**Selection among crystals of space group Pmn2_1 by mean nearest-neighbour distance**

The task is to find, among 12 crystals of space group Pmn2_1, one with a mean nearest-neighbour distance within 0.010 Å of 2.470 Å. Each candidate requires a separate PBEsol calculation in GPAW.

For every candidate the mean atomic mass is available in advance:

| candidate | mean atomic mass (u) |
|---|---|
| CuSbS2 | 62 |
| AlTlAsP | 84 |
| GaNi2As | 66 |
| GaAgHg2S4 | 88 |
| TiCoSiGe | 52 |
| LaTiSi2 | 61 |
| Zn3MoN4 | 44 |
| Al2CoCu | 44 |
| AlCuTe2 | 86 |
| CdHgS2 | 94 |
| TiMoS5 | 43 |
| CoNiSi2 | 43 |

Earlier results for crystals of space group Pmn2_1 show that those with a higher mean atomic mass mostly have a larger mean nearest-neighbour distance. This guides the choice of the next candidate.

The first candidate is GaNi2As, with a mean nearest-neighbour distance of 2.339 Å. The result falls short of the target. The next candidate has a higher mean atomic mass: AlTlAsP (84 u), giving 2.469 Å. With this result the crystal matches the target of 2.470 Å within the tolerance, and the search stops.